The task is to find, among 12 crystals of four elements, one with a minimum direct gap of 2.69 eV within 0.20 eV. Candidates are calculated one after another using HSE06+D3(BJ) in the unnamed code. The geometries come from an earlier relaxation with PBEsol.

For every candidate, the mean atomic mass is already known and is given in the following table.

```
candidate   structure  mean atomic mass (u)
AlGa2SbP2        Imm2                  58.4
ZrHfTi2O8          Pm                  41.1
BaCaTi2O6      P4/mmm                  36.9
MgCdH3F          Amm2                  26.5
MgZnH3F          Amm2                  18.6
Al2GaIn2P5        R3m                  50.8
TiCdCu2S4       I-42m                  52.0
Sr2ZrSnO6       Fm-3m                  48.1
RbKAl2Cl8        Cmmm                  38.5
Y2ScGaN4          R3m                  43.6
Ba8As4H2O      I4/mmm                  94.4
RbKAl2F8         Cmmm                  27.5
```

Among crystals of four elements, a higher mean atomic mass has mostly gone with a smaller minimum direct gap in earlier results. This helps us decide which candidate to try.

We start with Ba8As4H2O. Its minimum direct gap is calculated to be 1.20 eV. Too low. A lower mean atomic mass should help, so AlGa2SbP2 is next, with a mean atomic mass of 58.4 u. It gives 1.46 eV. The value lies below the target, and the next choice is therefore Sr2ZrSnO6, with a lower mean atomic mass of 48.1 u. Its result is 5.90 eV. The last two results, joined by a straight line, point to a mean atomic mass near 55.5 u. We therefore try TiCdCu2S4 (52.0 u), the nearest remaining candidate, and obtain 1.93 eV. This is too low, so the next candidate should have a lower mean atomic mass: Al2GaIn2P5, with 50.8 u. It gives 1.99 eV. After five runs, the search stops without a match. Judging by the results so far and the rule that guided the search, the crystal we want should have a mean atomic mass between 48.1 u and 50.8 u, but none of the untried candidates falls in that range. The closest result was that of Al2GaIn2P5, at 1.99 eV.